**Finding the biaxial strain in the (001) plane that gives MgZn3O4 (I-42m) a chosen volume per atom**

Task: find the biaxial strain in the (001) plane that brings the volume per atom of MgZn3O4 (I-42m) to 12.017 Å³. The result may deviate by 0.006 Å³. We compute with AM05 in SIESTA 5.4.2. Only the following settings can be computed: -1.2, 0, +1.2 and +2.4 %.

At 0 %, the first run yields 11.942 Å³. The value so far is too low. We know that stretching a crystal usually gives it more volume. The next setting is therefore +2.4 %. It gives 12.018 Å³.

That lies within the tolerance. The search took two runs. An interpolation between the runs puts exactly 12.017 Å³ at about +2.37 %.